This entry searches for the biaxial strain in the (100) plane at which the density of LiLaVAs2 (Pmmm) is 5.60 g/cm³, allowing 0.02 g/cm³. PET-OMat-S calculations in UPET supply the values. The calculations can be set up at 0, +1.2, +2.4 and +3.6 %, and at no other settings.

At +1.2 % the result is 5.72 g/cm³. So far the result is too high. It is known that stretching a crystal usually lowers its density. That points to +3.6 % as the next setting, and it gives 5.54 g/cm³. From the last two runs, a linear estimate gives +2.8 %. The closest setting available is +2.4 %, and it gives 5.63 g/cm³. The available settings do not allow a result within the tolerance of the target. The two neighbours +2.4 % and +3.6 % bracket the target of 5.60 g/cm³, but both miss it. The better of them is +2.4 %, with 5.63 g/cm³. Drawing a straight line between their results, the target is reached at about +2.8 %.